The task is to find, among 11 crystals that contain copper, one with a formation energy of -0.20 eV/atom (within 0.04 eV/atom). Candidates are calculated one by one using PBE+D3(BJ) in VASP.

The table below gives the mean atomic mass of each candidate, which is known beforehand.

| candidate | structure | mean atomic mass (u) |
|---|---|---|
| LiCuBr2 | P-4m2 | 58 |
| ScCuBr2Cl2 | Cm | 57 |
| In2Cu2Au3SnBi | P3m1 | 142 |
| CuBiPCl | P3m1 | 85 |
| CuBiAsCl | P3m1 | 96 |
| GaCuS2 | P-6m2 | 49 |
| CuBiSbCl | P3m1 | 107 |
| CuP2HO6 | R32 | 22 |
| Cu4Te3Se | P4mm | 89 |
| GaCuO2 | P4mm | 41 |
| CuSO3 | P2_1/m | 29 |

The choice is guided by earlier results for crystals that contain copper. There, crystals with a higher mean atomic mass mostly had a higher formation energy.

For CuBiSbCl, the first candidate, the calculation gives -0.12 eV/atom. That is above the target. A crystal with a lower mean atomic mass should help, so CuBiAsCl (96 u) is next, giving -0.18 eV/atom. Found it after two runs. The search ends.